Which of 12 crystals of three elements has a longitudinal speed of sound of 4.663 km/s, within 0.200 km/s? To answer this, the longitudinal speed of sound was calculated one candidate at a time using PET-OMat-S in UPET.

The table below gives the mean nearest-neighbour distance for each candidate, taken from earlier calculations.

```
candidate	structure	mean nearest-neighbour distance (Å)
Co2AgPd	P-6m2	2.6422
Fe3Ni4Pt	Pmmm	2.5212
Ta2NbN3	Pmc2_1	2.0857
Ta4FeS8	F-43m	2.3828
NiCu2Ag	I4/mmm	2.6200
CaHgSn2	P4/mmm	3.3239
TiVO4	Pc	1.9002
Sc2AlN3	Imm2	1.9866
RbAl6Au4	P-6m2	2.7407
Li2InPb	Heusler	3.0107
Co2IrRu	C2/m	2.5774
Al7Cu2Ru5	P4/mmm	2.5766
```

The choice of candidates was guided by earlier results for crystals of three elements, which show that those with a larger mean nearest-neighbour distance mostly have a lower longitudinal speed of sound.

I started with Sc2AlN3, and its longitudinal speed of sound comes out as 8.287 km/s.

The result is too high, which points to a larger mean nearest-neighbour distance. The next candidate is therefore Co2AgPd, with a mean nearest-neighbour distance of 2.6422 Å, and it gives 4.686 km/s.

This is close enough to the target of 4.663 km/s, so this crystal is the one that was sought, found after two runs.